Screening crystals that contain scandium for a target volume per atom

Which of 9 crystals that contain scandium has a volume per atom of 8.08 Å³, within 0.60 Å³? We calculated the volume per atom with PBEsol in VASP, one candidate at a time.

The known values of the mean atomic mass for the candidates are given in the following table.

```json
[
  {"candidate": "Sc3GaInN5 (Imm2)", "mean atomic mass (u)": 38.9},
  {"candidate": "LiScS2 (P-6m2)", "mean atomic mass (u)": 29.0},
  {"candidate": "ScB12 (Fm-3m)", "mean atomic mass (u)": 13.4},
  {"candidate": "YSc4AlInN7 (Cm)", "mean atomic mass (u)": 36.3},
  {"candidate": "MgSc2Se4 (spinel)", "mean atomic mass (u)": 61.4},
  {"candidate": "LaSc2Ga3N6 (P3m1)", "mean atomic mass (u)": 43.5},
  {"candidate": "Sc3Si2N3O4 (I-4m2)", "mean atomic mass (u)": 24.8},
  {"candidate": "KScHf2Se6 (Amm2)", "mean atomic mass (u)": 91.5},
  {"candidate": "Y3ScAl2N6 (Pmmm)", "mean atomic mass (u)": 37.5}
]
```

Earlier results establish a tendency within crystals that contain scandium: those with a higher mean atomic mass mostly have a larger volume per atom. The candidates were chosen with this in mind. We began with MgSc2Se4, for which the volume per atom is 24.40 Å³. To lower the result, we selected a crystal with a lower mean atomic mass: ScB12, at 13.4 u. Its calculation yields 7.72 Å³. With the tolerance met, this crystal is identified as the one sought.